The question to be answered is which of 12 point defects in crystals that contain gallium has a defect formation energy of 1.40 eV, within 0.10 eV. The defect formation energy is calculated for one candidate at a time with PBE+D3(BJ) in GPAW. The table below lists the outward shift of the neighbours of the candidates, taken from earlier calculations.

\begin{tabular}{lrrr}
\hline
candidate & crystal structure & defect & mean outward shift of neighbours (Å) \\
\hline
Ga3In5Se5S3 & Cm & Se-on-In antisite (site 5 of 5), cell of 32 atoms & 0.1 \\
Ga2SeS & P3m1 & Se vacancy (site 1 of 2), cell of 31 atoms & -0.2 \\
GaIn3Te2Se2 & P3m1 & In vacancy (site 3 of 3), cell of 31 atoms & -0.8 \\
GaInTeSe & P3m1 & Se-on-Te antisite (next to 3 Ga), cell of 32 atoms & -0.1 \\
Ga4Se3S & P3m1 & Se vacancy (site 2 of 3), +2\% biaxial strain in the (0001) plane, cell of 31 atoms & -0.2 \\
GaTlGe2Te2 & R3m & Te vacancy (next to 3 Tl), cell of 23 atoms & -0.2 \\
Ga3InSe3S & P3m1 & Se-on-S antisite, cell of 32 atoms & 0.0 \\
Ga4TeSe3 & P3m1 & Ga-on-Te antisite, cell of 32 atoms & -0.2 \\
Ga3InSeS3 & P3m1 & Se vacancy, cell of 31 atoms & -0.2 \\
GaInSeS & R3m & S vacancy, cell of 27 atoms & -0.2 \\
Ga4Te3Se & P3m1 & Te-on-Se antisite, cell of 32 atoms & 0.1 \\
GaGeTe & R-3m & Te-on-Ge antisite, cell of 24 atoms & 0.3 \\
\hline
\end{tabular}

Earlier results for point defects in crystals that contain gallium show a tendency for a larger outward shift of the neighbours to go with a lower defect formation energy, and this tendency guides the search. The S vacancy in GaInSeS is calculated first. The result is 3.37 eV. This is too high, so a crystal with a larger outward shift of the neighbours is taken next: the Te-on-Ge antisite in GaGeTe, whose outward shift of the neighbours is 0.3 Å. It gives 1.37 eV. Since the target of 1.40 eV is met within the tolerance, this crystal is taken as the answer.